### Finding the thickness of a film with (10-10) faces that gives AlN (wurtzite) the wanted minimum direct gap

Using r2SCAN in the unnamed code, we look for the thickness of a film with (10-10) faces at which AlN (wurtzite) reaches a minimum direct gap of 3.39 eV, allowing 0.01 eV either way. Runs can only be done at the following settings: 8.1, 10.8, 13.5 and 16.2 Å.

Our first run is at 10.8 Å, with a result of 3.27 eV. The value is too low, but one run does not show the direction. We try 8.1 Å next and get 3.15 eV. The last step went the wrong way, so the next run is on the other side, at 16.2 Å. It gives 3.39 eV. With that, the result is inside the tolerance and no further runs are needed.